## Tuning the mean nearest-neighbour distance of SiC (wurtzite) by biaxial strain in the (0001) plane

Target: a mean nearest-neighbour distance of 1.883 Å for SiC (wurtzite), within 0.002 Å. Setting varied: biaxial strain in the (0001) plane. Method: PET-OMAD-S in UPET 0.3.1. For this question, the choice is limited to -2, -1, 0, +1 and +2 %, since those are the only settings at which runs are possible.

The first run, at +1 %, gives 1.899 Å.

The current value is too high, and stretching a crystal usually moves its atoms apart. This points to 0 % as the next setting. The run gives 1.884 Å. That result is close enough to the target, and the search ends.